For 12 crystals that contain barium, a formation energy of -0.67 eV/atom is sought, within 0.09 eV/atom. One candidate at a time is calculated, using PBEsol in VASP.

The volume per atom of each candidate is known from earlier calculations. The values are listed below.

| candidate | volume per atom (Å³) |
|---|---|
| BaZrCuO4 (I4mm) | 13.30 |
| Ba2ZrSnO6 (Fm-3m) | 14.30 |
| Ba2CdHgS4 (Pmn2_1) | 26.60 |
| Ba3Nb2O8 (R-3m) | 17.20 |
| BaICl (half-Heusler) | 39.52 |
| Ba3HfGeO7 (I4mm) | 14.56 |
| BaSrIn2As2 (Pm) | 30.49 |
| BaCaTa2O6 (I-42m) | 13.10 |
| BaSrZrSnO6 (P4/mmm) | 14.06 |
| Ba3ZrAl2O8 (Cm) | 13.25 |
| BaNiPdAs2 (P2/m) | 20.46 |
| BaCr2Sb2S (P4/mmm) | 23.38 |

Among crystals that contain barium, a larger volume per atom has mostly been found together with a higher formation energy. The choice of candidates is guided by this.

A first calculation is made for Ba3HfGeO7. It gives -2.90 eV/atom.

Too low a value is found. Next comes BaSrIn2As2, whose volume per atom is larger, at 30.49 Å³. The result is -0.70 eV/atom.

This is the crystal that was looked for, and the search ends.